**Matching a desired electron affinity within a set of sheets that contain oxygen**

Which of 9 sheets that contain oxygen has an electron affinity of 3.12 eV, within 0.10 eV? To find out, we calculate the electron affinity of one candidate after another with revPBE in SIESTA 5.4.2.

The following table lists the band gap of each candidate, taken from earlier calculations.

```
candidate  band gap (eV)
PbO                 2.43
ZnO                 1.17
SbBrO               1.72
WO2                 1.38
MoO2                0.90
WMoO4               1.10
V2Sn3O8             2.45
PtO2                1.65
WMoS2O2             1.13
```

Earlier results for sheets that contain oxygen show that those with a larger band gap mostly have a smaller electron affinity. This guides the choice of the next candidate.

The search begins with WMoO4. Its calculated electron affinity is 5.32 eV.

That is above the target, so we choose PtO2, whose band gap of 1.65 eV is larger. It gives 5.44 eV.

The step to PtO2 increased the distance to the target. Clearly the band gap does not account for everything, so we continue. To bring the value down, we go to a larger band gap. The candidate V2Sn3O8, at 2.45 eV, gives 3.06 eV.

The search is complete after three runs, with this crystal as the result.